For SiGe3 (P3m1), we look for the biaxial strain in the (0001) plane that brings the elastic constant C33 to 173.3 GPa, allowing a tolerance of 1.0 GPa. Each run is a PBEsol calculation in Quantum ESPRESSO 7.5. Only the following settings can be computed: -4.5, -3, -1.5 and 0 %.

At −4.5 %, the first calculation yields 198.2 GPa. Too high at the first, end-of-range setting. That leaves settings on one side only. The next, −3 %, gives 193.0 GPa. That step helped, though not enough, so we continue to −1.5 %. The result there is 186.5 GPa. The direction was right, but the target is not yet reached. Going on to 0 %, we obtain 172.7 GPa. With this, the target of 173.3 GPa is met within the tolerance, and we stop.